### Screening of antimony-doped crystals for change in volume per atom

The search seeks, among 11 antimony-doped crystals, one with a change in volume per atom of 5.922 % to within 0.100 %, calculating each candidate in turn with PBEsol in VASP. For each candidate, the distance to the site's neighbours from earlier calculations is as follows.

| candidate | crystal structure | defect | mean distance to neighbours (Å) |
|---|---|---|---|
| Cu2AuSn3 | P6_3/mmc | Sb-doped, cell of 36 atoms | 2.764 |
| V3Si | Pm-3n | Sb-doped, cell of 32 atoms | 2.709 |
| AlP | wurtzite | Sb-doped, cell of 36 atoms | 2.584 |
| SrSiO3 | cubic perovskite | Sb-doped, cell of 40 atoms | 2.022 |
| CdP2 | Pna2_1 | Sb-doped, cell of 24 atoms | 2.485 |
| TiCd2SnO6 | R3 | Sb-doped, cell of 40 atoms | 2.288 |
| Ru | hcp | Sb-doped, cell of 36 atoms | 2.735 |
| ZnS | zinc blende | Sb-doped, cell of 32 atoms | 2.526 |
| HfSiC2 | P3m1 | Sb-doped, cell of 32 atoms | 2.149 |
| MgCd5TeSe5 | Cm | Sb-doped, cell of 36 atoms | 2.853 |
| AgBiTe2 | R-3m | Sb-doped, cell of 28 atoms | 2.993 |

The choice is guided by earlier results for antimony-doped crystals, in which the change in volume per atom is mostly smaller where the distance to the site's neighbours is larger.

For Sb-doped CdP2, the first candidate, the change in volume per atom comes out as 3.086 %. Since the value is too low, Sb-doped SrSiO3 follows, with its smaller distance to the site's neighbours of 2.022 Å. The result is 5.991 %. This crystal is therefore the one sought, and the search ends.